**Zn2SeS (R3m): the share of Zn replaced by Cd required for a prescribed mean nearest-neighbour distance**

The aim was to find the share of Zn replaced by Cd that brings the mean nearest-neighbour distance of Zn2SeS (R3m) to 2.4915 Å, within a tolerance of 0.0050 Å, on the basis of Stillinger-Weber calculations carried out in LAMMPS 22 Jul 2025. Runs can be carried out only at 0, 25, 50 and 75 %, with no intermediate settings.

A first calculation at 50 % gives a value of 2.4390 Å.

Being too low, this value called for a second run to establish the direction, and at 25 % we find 2.4165 Å.

The value moved away from the target. Going in the opposite direction, to 75 %, gives 2.4914 Å.

The result lies close enough to 2.4915 Å to fall within the tolerance, and no further runs are needed.